Target mean nearest-neighbour distance for InSbSe3 (R3m): a search over biaxial strain in the (0001) plane

The aim of this search is to find the biaxial strain in the (0001) plane at which the mean nearest-neighbour distance of InSbSe3 (R3m) reaches 2.8356 Å, within 0.0020 Å. Each setting is checked by a calculation with rVV10 in the unnamed plane-wave code. No runs can be made between the listed settings, which are -1.5, -0.75, 0, +0.75 and +1.5 %.

A first calculation at 0 % yields 2.8198 Å.

The value obtained so far is too low. Because stretching a crystal usually moves its atoms apart, the search moves to +1.5 %, which gives 2.8354 Å. With this, the target of 2.8356 Å is met within the tolerance, and no further runs are needed.